I search for the biaxial strain in the (0001) plane that brings the strain normal to the plane of Ba2LaIrO6 (R-3) to -2.32 % ± 0.30 %, calculating with PBE in SIESTA. The settings I can compute are limited to -2.4, -1.2, +1.2 and +2.4 %.

At -2.4 %, the result is 3.85 %. The value so far is too high. Since a crystal that is stretched in a plane usually gets thinner across it, I moved to -1.2 %, which gives 1.67 %. Drawing a straight line through the last two results puts the target near +1.0 %. At +1.2 %, the nearest setting, I obtain -1.33 %. From a straight line through the last two points, the target lies at roughly +2.0 %. I use +2.4 % and get -2.44 %. The value is close enough to -2.32 %, so I end the search after four runs.